We ask at which thickness of a film with (100) faces the minimum direct gap of Cs2TiIBrCl4 (I4mm) reaches 3.041 eV, within 0.020 eV, and answer this with calculations using B3LYP in the unnamed plane-wave code. The crystal structures rest on a relaxation with LDA, carried out before the present calculations. Runs are available at 3.7, 7.4, 11.1 and 14.8 Å and at no other settings.

The search starts at 14.8 Å, where the result is 2.749 eV. With the first run at the edge of the range and its value too low, every remaining candidate lies on one side. The search turns to 11.1 Å and obtains 2.818 eV. The last step goes the right way but not far enough, so the next run moves further, to 7.4 Å, and gives 3.045 eV. With this result inside the tolerance, the search concludes.